### A target band gap among crystals that contain germanium

Among 10 crystals that contain germanium, we look for one with a band gap of 3.11 eV, within 0.10 eV. Each candidate is calculated in turn, using WC in Quantum ESPRESSO. Note for reference: the atomic positions and cells were relaxed with PBEsol before these calculations were run. For each candidate the mean atomic mass is known in advance, as shown in the following table.

| candidate | structure | mean atomic mass (u) |
|---|---|---|
| VW3Si6Ge2 | Cm | 76.35 |
| YAl2Ge2 | P-3m1 | 57.63 |
| Ge3N4 | P6_3/m | 39.13 |
| Si2GeSnC2 | P3m1 | 45.26 |
| Mg2GeSnO6 | R3 | 33.59 |
| WSiGe | P4/mmm | 94.85 |
| Cs2GeSnBrCl5 | Pmmm | 71.43 |
| Pd2PtIrSi2Ge2 | Pm | 100.20 |
| Y2SiGeO7 | Cm | 35.50 |
| Cs2GePbI6 | Fm-3m | 130.71 |

In earlier results for crystals that contain germanium, candidates with a higher mean atomic mass have mostly had a smaller band gap, which points the search in a useful direction.

We calculate Si2GeSnC2 first and obtain 0.00 eV. The result lies below the target. We therefore move to Mg2GeSnO6, with a lower mean atomic mass of 33.59 u, and obtain 3.15 eV. The search is therefore over: this crystal meets the requirement.